For ZrS2 (CdI2 type), the biaxial strain in the (0001) plane is varied until the band gap reaches 0.45 eV within 0.02 eV, with each run calculated by PBE+D3(BJ) in VASP. The choice is limited to -4.5, -3, -1.5 and 0 %, because runs were possible only at these settings.

The search begins at -1.5 %, and the result there is 0.56 eV. The value is too high. Since a single run does not show the direction, a second run follows at 0 %, giving 0.65 eV. From a straight line through the last two runs, the target should be reached near -3.3 %. The run at -3 %, the nearest available setting, gives 0.44 eV. The result lies close enough to 0.45 eV to count as a match, and the search stopped here.